For SiO2 (P6_222), the strain along [0001] under uniaxial stress is sought that gives a minimum direct gap of 5.81 eV to within 0.01 eV. Each setting is evaluated with PBE in ABINIT 10.8.3. Calculations are available only at -2.25, -1.5, -0.75 and 0 %, so the question can be answered only for these settings.

The search begins at -0.75 %, where the result is 5.75 eV. Too low a value after one run leaves the direction open, so -1.5 % is tried next and gives 5.78 eV. According to a linear estimate from the last two runs, the target lies at about -2.25 %. A run at the nearest available setting, -2.25 %, gives 5.81 eV. Since the target of 5.81 eV is met within the tolerance, the search stops here.